Search among films that contain hydrogen for a given ionisation energy

Out of 12 films that contain hydrogen, I want one whose ionisation energy comes to 7.278 eV within 0.200 eV. The calculations use PBEsol in VASP, and I do them for one candidate at a time. Earlier calculations give the band gap for each candidate, as follows.

| candidate | crystal structure | film | band gap (eV) |
|---|---|---|---|
| AgHF2(11-20) | R-3m | 9.2 Å | 1.709 |
| Sr4H7Cl(001) | – | 14 Å, Cl at the surface | 3.075 |
| YbH2(110) | Pnma | 5.9 Å | 2.646 |
| CuH(10-10) | wurtzite | 12.2 Å | 0.439 |
| Na2HF(110) | P4/mmm | 9.4 Å | 3.678 |
| BaTlSiH(11-20) | P3m1 | 9.0 Å | 0.445 |
| LiH(110) | rock salt | 5.6 Å | 3.148 |
| CaHF(110) | half-Heusler | 9.5 Å | 3.873 |
| RbKH2(001) | – | 11 Å, Rb at the surface | 2.507 |
| SrCaH4(010) | Pmc2_1 | 20.8 Å | 2.771 |
| Ca2HN(11-20) | P-3m1 | 10.4 Å | 0.971 |
| Li3Al3H2F10(110) | – | 9 Å, H at the surface | 5.539 |

Earlier results for films that contain hydrogen show that those with a larger band gap mostly have a higher ionisation energy. I used this to guide the choice. First run: SrCaH4(010), giving 3.869 eV. Since the result is below the target, I picked a crystal with a larger band gap: Li3Al3H2F10(110), at 5.539 eV. It gives 7.532 eV. That is too high, so the next candidate should have a smaller band gap. I chose Na2HF(110), whose band gap is 3.678 eV. It gives 4.365 eV. The value lies below the target, which points to a larger band gap. The next candidate is CaHF(110), with 3.873 eV, and it yields 4.773 eV. Result: no match. Based on the results so far and the search rule, the crystal I am looking for should have a band gap between 3.873 eV and 5.539 eV, but none of the untried candidates falls in that range. The closest was Li3Al3H2F10(110), at 7.532 eV. Total effort: four runs.